Which of 11 crystals of three elements has a minimum direct gap of 0.506 eV, within 0.100 eV? Calculations in SIESTA with LDA answer this, one candidate after another. The following table lists the formation energy of the candidates. Each value is taken from earlier calculations.

| candidate | formation energy (eV/atom) |
|---|---|
| MgTiO3 (I4/mcm) | -3.29 |
| Al6As5P (P3m1) | -0.51 |
| Cd5HgTe6 (P3m1) | -0.20 |
| LiHO (P4/nmm) | -1.82 |
| Cd2HgF6 (P-3m1) | -2.28 |
| LiAlS2 (I-42d) | -1.44 |
| Mo2Se3S (P-6m2) | -0.81 |
| Li6ZnCl8 (Fm-3m) | -2.01 |
| Sc2InN3 (I4/mmm) | -1.74 |
| ZrSiC2 (Cm) | -0.13 |
| SnSeS (P2_1/m) | -0.49 |

Earlier results for crystals of three elements show a pattern. Those with a higher formation energy mostly have a smaller minimum direct gap. This guides our choice among them.

The search begins with Al6As5P, which gives 2.029 eV. The result is too high. The search moves to a higher formation energy. The next candidate is ZrSiC2, at -0.13 eV/atom. It yields 0.569 eV. The value meets the target of 0.506 eV. The search ends with this crystal.